**Identification of a crystal with a specified minimum direct gap among crystals of three elements**

Among 14 crystals of three elements, a crystal with a minimum direct gap of 1.895 eV ± 0.200 eV is sought. Candidates are calculated one after another using VASP at the r2SCAN level. The mean nearest-neighbour distance of each candidate is known from earlier calculations and is listed below.

```json
[
  {"candidate": "CaZn3O4", "structure": "R3m", "mean nearest-neighbour distance (Å)": 1.99},
  {"candidate": "SrZrO3", "structure": "I4/mcm", "mean nearest-neighbour distance (Å)": 2.20},
  {"candidate": "In2BP3", "structure": "I-4m2", "mean nearest-neighbour distance (Å)": 2.32},
  {"candidate": "Al3In2N5", "structure": "R-3m", "mean nearest-neighbour distance (Å)": 2.11},
  {"candidate": "NaCu2Br3", "structure": "Cmcm", "mean nearest-neighbour distance (Å)": 2.60},
  {"candidate": "SnSiO4", "structure": "P-42_1m", "mean nearest-neighbour distance (Å)": 1.83},
  {"candidate": "Zr2Hf3O10", "structure": "I4/mmm", "mean nearest-neighbour distance (Å)": 2.19},
  {"candidate": "Cs2TiF6", "structure": "P-3m1", "mean nearest-neighbour distance (Å)": 2.16},
  {"candidate": "CsInSe", "structure": "Cmcm", "mean nearest-neighbour distance (Å)": 3.07},
  {"candidate": "Rb3LiO2", "structure": "Pn-3m", "mean nearest-neighbour distance (Å)": 2.81},
  {"candidate": "Al3As2P", "structure": "P3m1", "mean nearest-neighbour distance (Å)": 2.41},
  {"candidate": "GeTe2O6", "structure": "P2_1/c", "mean nearest-neighbour distance (Å)": 1.88},
  {"candidate": "Al2SiO5", "structure": "Pnma", "mean nearest-neighbour distance (Å)": 1.68},
  {"candidate": "ZnGeO3", "structure": "R-3", "mean nearest-neighbour distance (Å)": 1.90}
]
```

In earlier results for crystals of three elements, the mean nearest-neighbour distance and the minimum direct gap mostly move in opposite directions: a larger mean nearest-neighbour distance goes with a smaller minimum direct gap. This trend is used in selecting the next candidate.

1. Al3As2P was calculated first and yielded 2.745 eV.
2. As the last result is too high, NaCu2Br3, with a larger mean nearest-neighbour distance (2.60 Å), was calculated next and gave 1.887 eV.

The target of 1.895 eV is thereby met within the tolerance, and this crystal is identified as the one sought.